The aim is to find the biaxial strain in the (110) plane at which the density of InAgSe2 (I-42d) reaches 5.620 g/cm³, within 0.004 g/cm³. Calculations with HSE06 in VASP are used to answer this. Calculations are available only at the settings -0.5, 0, +0.5 and +1 %.

The search begins at 0 %, where the result is 5.590 g/cm³.

The value so far is too low. Since stretching a crystal usually lowers its density, the next run used -0.5 %, which gave 5.620 g/cm³. The result falls within the tolerance, which ends the search after two runs.